# Screening films that contain cadmium for a given ionisation energy

We search 15 films that contain cadmium for an ionisation energy of 4.8 eV, allowing 0.1 eV. The ionisation energy of each candidate is computed separately with PBE+D3 in CP2K. Before these calculations, all structures were relaxed with a different method, PBEsol. For each candidate, the band gap is known from earlier calculations and is shown below.

| candidate | crystal structure | film | band gap (eV) |
|---|---|---|---|
| CdO(11-20) | wurtzite | 7.3 Å | 0.76 |
| Cd2As2O7(110) | C2/m | 16.4 Å | 1.86 |
| Cd2Ge2As3P(110) | – | 8 Å, P at the surface | 0.70 |
| Cd2Ge2BiAs3(110) | – | 8 Å, Bi at the surface | 0.38 |
| Cd2SnO4(010) | Pbam | 10.0 Å | 0.72 |
| Zn3Cd2Te2S3(11-20) | R3m | 6.1 Å | 1.91 |
| Cd2Ge2As3N(110) | – | 8 Å, N at the surface | 0.56 |
| CdHgTeSe(11-20) | R3m | 6.7 Å | 1.14 |
| CdSnO3(0001) | R-3 | 20.0 Å | 1.39 |
| Cd2TeSe(11-20) | R3m | 4.5 Å | 2.05 |
| AlInCdO4(11-20) | R3m | 8.3 Å | 1.26 |
| CdAs(010) | Pbca | 3.9 Å | 0.92 |
| Zn2Cd2TeSe3(010) | Cm | 10.5 Å | 1.48 |
| CdGeAs2(110) | – | 8 Å, As at the surface | 0.61 |
| CdSO4(100) | Pmn2_1 | 13.0 Å | 3.03 |

The choice is guided by earlier results for films that contain cadmium: where the band gap is larger, the ionisation energy is mostly higher as well.

1. First, Zn3Cd2Te2S3(11-20): the result is 5.6 eV.
2. This is too high, so the next candidate has a smaller band gap: AlInCdO4(11-20), with 1.26 eV. It gives 5.9 eV.
3. Against the rule of thumb, AlInCdO4(11-20) took the value further from the target. The band gap alone does not decide the outcome, and we go on. Since the value is above the target, we turn to Cd2Ge2BiAs3(110), with a smaller band gap of 0.38 eV. It returns 4.3 eV.
4. A linear estimate from the last two results gives a band gap of about 0.65 eV. The closest remaining candidate is CdGeAs2(110), at 0.61 eV, which yields 4.8 eV.

This is within the tolerance, so this crystal is the one sought.